This section determines the biaxial strain in the (11-20) plane that brings the mean nearest-neighbour distance of Zn3Cd2Te2S3 (R3m) to 2.4404 Å within 0.0007 Å. The calculations use CHGNet 0.3.0+D3(BJ) in the chgnet package. The setting must come from the list -1, -0.5, 0, +0.5 and +1 %, as these are the only values at which a run is possible.

We start the search at +0.5 %, which gives 2.4373 Å.

So far the value is too low. Given that stretching a crystal usually moves its atoms apart, the search turns to +1 %, where the calculation yields 2.4407 Å. The value falls within the tolerance, which concludes the search.